The aim here is to find the strain along [110] under uniaxial stress that gives BaCu2S2 (I4/mmm) a volume per atom of 18.86 Å³, within 0.01 Å³. All runs use vdW-DF-cx, in SIESTA 5.4.2. Runs are available only at -1.5, -0.75, 0, +0.75 and +1.5 %.

At 0 %, the first run gives 18.81 Å³. The next run uses +1.5 % and gives 18.92 Å³. This choice follows from the last result, which was too low, and from the fact that stretching a crystal usually gives it more volume. A straight line through the last two points crosses the target at about +0.68 %. The run at +0.75 %, the nearest setting, gives 18.86 Å³. This is within the tolerance. The search ends here.